Finding the pressure at which Co (fcc) reaches a target density

I looked for the pressure that brings the density of Co (fcc) to 9.38 g/cm³, within 0.04 g/cm³, using PBE in VASP and trying one setting after another. The settings open to us are 0, 5, 10 and 20 GPa, and no other values can be run.

At 0 GPa, the first calculation came out at 9.02 g/cm³. Since the value was too low and pressure raises the density, the sensible next step was 10 GPa. It gave 9.40 g/cm³. Since this lies within the tolerance, the search was complete after two runs.